Using VASP at the optB86b-vdW level, we search for the strain along [100] under uniaxial stress that brings the minimum direct gap of Na4SeSO8 (F222) to 4.04 eV within 0.01 eV. Geometry relaxation had been carried out with r2SCAN before these calculations. The accessible settings are limited to -3.6, -2.4, -1.2 and 0 %.

Starting from -2.4 %, the result is 4.07 eV.

The value exceeds the target. Since a single run gives no direction, we try -3.6 % next, obtaining 4.10 eV.

Next comes -1.2 %, the setting closest to the linear estimate of about -1.2 %. It gives 4.04 eV.

This value is within the tolerance, and the search stops here after three runs.